At which biaxial strain in the (100) plane the volume per atom of Cs2ZnCdO3 (Pc) comes to 19.602 Å³, within 0.030 Å³, is settled here by calculations with SevenNet-l3i5+D3(BJ) in SevenNet. Within this work, runs are possible at 0, +1, +2 and +3 % and at no other settings.

The first run, at 0 %, gives 19.166 Å³. It is known that stretching a crystal usually gives it more volume. With the present value too low, the next run therefore uses +2 %, which yields 19.598 Å³. The tolerance is satisfied at this point, which concludes the search.